Here, 14 crystals of the CdI2 type are candidates. One of them should have a mean nearest-neighbour distance of 3.18 Å, within 0.03 Å. The candidates are calculated one by one with WC, using SIESTA 5.4.2.

The candidates are listed below, with their known mean atomic mass.

| candidate | mean atomic mass (u) |
|---|---|
| MgSi2 | 27 |
| LiSi2 | 21 |
| Fe2Ni | 57 |
| Ga2Cu | 68 |
| BaSi2 | 64 |
| Mo2C | 68 |
| CaSi2 | 32 |
| GaIn2 | 100 |
| GaSi2 | 42 |
| SrSi2 | 48 |
| Al2In | 56 |
| SrGe2 | 78 |
| BaPb2 | 184 |
| BaGe2 | 94 |

Earlier results are available for crystals of the CdI2 type. They show that those with a higher mean atomic mass mostly have a larger mean nearest-neighbour distance, and the candidates are chosen accordingly.

The search begins with Fe2Ni. It gives 2.48 Å.

The result is too low. A higher mean atomic mass is therefore sought. GaIn2 is chosen (100 u), and it gives 3.16 Å.

This crystal is accordingly the one looked for, and no further crystals are examined.